### Which isotropic strain gives AlN (wurtzite) the pressure we want

So for AlN (wurtzite), we're looking for the isotropic strain where the pressure comes out at 4.2 GPa, within 0.9 GPa. The runs are PBEsol, done in the unnamed code. The choices are -3, -2.4, -1.8, -1.2 and -0.6 %. Those are the only settings we can run.

First run: -3 %. Result: 21.9 GPa.
Right now we are too high. Here is the physics: compressing the lattice raises the pressure. That points to -1.8 %. The result is 12.2 GPa.
Draw a straight line through the last two runs. It hits the target at about -0.81 %. The nearest setting we can use is -0.6 %. There we get 3.8 GPa.
This one is within the tolerance. So we are finished. It took three runs.